Calculations with PET-OMat-S in UPET were used to find the biaxial strain in the (001) plane that brings the strain normal to the plane of TiVP4O14 (P1) to 1.796 % within 0.200 %. Within this data set, the setting takes the values -2, -1, +1 and +2 % only.

The first run, at -1 %, gives 0.826 %. The result is too low. The side of the next step is fixed by the fact that a crystal that is stretched in a plane usually gets thinner across it, and the run at -2 % gave 1.864 %. With this result inside the tolerance, the search is complete. It required two runs. Interpolation between the runs places exactly 1.796 % at about -1.93 %.